For ZrN (rock salt), the question is which biaxial strain in the (001) plane brings the mean nearest-neighbour distance to 2.2625 Å, within 0.0010 Å. This is answered by calculations with PBEsol in the unnamed code. Runs are limited to 0, +0.8, +1.6 and +2.4 %, and no intermediate settings are available.

At 0 %, the starting point, the result is 2.2761 Å. At the extreme setting used first, the value was too high. Settings on one side are therefore the only ones left, and +0.8 % was tried next. It gave 2.2695 Å. From the last two runs, a linear estimate puts the target at roughly +1.65 %. The run at +1.6 %, the nearest available setting, gives 2.2632 Å. This lies within the tolerance, and the search is complete after three runs in total.

The runs described above are listed in the table below in the order in which they were carried out.

| strain (%) | mean nearest-neighbour distance (Å) |
|---|---|
| 0 | 2.2761 |
| 0.8 | 2.2695 |
| 1.6 | 2.2632 |